## Share of Se replaced by S needed for a given density in Gd2SeO2 (P-3m1)

We search for the share of Se replaced by S that brings the density of Gd2SeO2 (P-3m1) to 7.61 g/cm³. The tolerance is 0.02 g/cm³. All runs use SevenNet-l3i5 in SevenNet. We can run at 0, 25, 50, 75 and 100 %. No other settings are possible.

At 0 %, the first run yields 7.72 g/cm³. The first run at an extreme setting gave a value that was too high. This leaves settings on one side only. We therefore try 25 %. The result is 7.60 g/cm³. This falls within the tolerance of the target value, 7.61 g/cm³. The search ends after two runs. Exactly 7.61 g/cm³ would fall at about 22.9 %, interpolated between the runs.